**Search for a specified maximum zone-centre phonon frequency without LO shift among crystals that contain zirconium**

Which of 15 crystals that contain zirconium has a maximum zone-centre phonon frequency without LO shift of 532.9 cm⁻¹, to within 20.0 cm⁻¹? To answer this, the maximum zone-centre phonon frequency without LO shift is calculated for individual candidates in turn, using optB88-vdW in CP2K 2026.2.

The following table summarises the mean nearest-neighbour distance of the candidates, taken from earlier calculations.

```
candidate	structure	mean nearest-neighbour distance (Å)
ZrPtS4	C2/m	2.472
ZrHfO4	P-4m2	2.070
Zr3HfSe8	P-3m1	2.693
ZrHfSe3S	P3m1	2.648
BaZrS3	P3m1	2.697
ZrTaN2	P-3m1	2.246
ZrSeS	P3m1	2.625
ZrS	WC type	2.654
ZrHfCN	P3m1	2.295
ZrS2	CdI2 type	2.579
ZrHfSe4	P-3m1	2.695
ZrWTe2S2	P-6m2	2.719
Zr3SeS5	R3	2.581
ZrPtS4	P3m1	2.500
ZrSeS	P-3m1	2.614
```

For crystals that contain zirconium, earlier results indicate that the maximum zone-centre phonon frequency without LO shift is mostly lower where the mean nearest-neighbour distance is larger. This trend is used to select the next candidate.

The initial candidate is Zr3HfSe8, which gives 248.9 cm⁻¹. Since the result falls short of the target, the next candidate should have a smaller mean nearest-neighbour distance. This is ZrHfCN (2.295 Å), which gives 695.4 cm⁻¹. Drawing a straight line through the two most recent results gives a mean nearest-neighbour distance of roughly 2.440 Å. Among those left, ZrPtS4 (C2/m) (2.472 Å) is nearest and yields 340.4 cm⁻¹. After three runs, no untried candidate lies within the expected range of mean nearest-neighbour distance, which runs from 2.295 Å to 2.472 Å. The nearest value recorded was 695.4 cm⁻¹, for ZrHfCN. The search therefore ends here without a result.